# Screening crystals of three elements for a given effective hole mass

Which of 15 crystals of three elements has an effective hole mass of 1.34 mₑ, within 0.08 mₑ? To answer this, candidates are calculated one after another using LDA in CP2K 2026.2. Earlier calculations give the following values of band gap for the candidates.

| candidate | band gap (eV) |
|---|---|
| Zn4CdS5 (I-4m2) | 1.69 |
| Al2GaAs3 (P3m1) | 1.14 |
| TiHgO3 (Imma) | 1.34 |
| Al4As3P (Cc) | 1.43 |
| MgGeN2 (I-42d) | 2.99 |
| CaMg2As2 (P-3m1) | 1.34 |
| Cd6Te5Se (Cm) | 0.48 |
| Ga4SeS3 (Cm) | 1.19 |
| Al2NCl (Pmn2_1) | 0.82 |
| MgSiN2 (Pna2_1) | 4.21 |
| AlInO3 (R3c) | 2.45 |
| YAlO3 (I4/mcm) | 3.58 |
| ZnSnN2 (R-3m) | 0.65 |
| Zn3Cd2Te5 (R3m) | 0.84 |
| Mg6TeSe5 (P31m) | 2.21 |

Among crystals of three elements, a larger band gap has mostly gone with a larger effective hole mass in earlier results. This trend is used to choose which candidate to try. A first calculation, for Cd6Te5Se, returns 0.14 mₑ. The result lies below the target. The next choice, Mg6TeSe5, has a larger band gap of 2.21 eV and gives 0.48 mₑ. The value falls short of the target, so the next candidate should have a larger band gap. YAlO3, at 3.58 eV, gives 0.97 mₑ. With the value below the target, a candidate with a larger band gap is needed, and MgSiN2 (4.21 eV) gives 1.32 mₑ. With this the search is complete after four runs: this is the crystal required.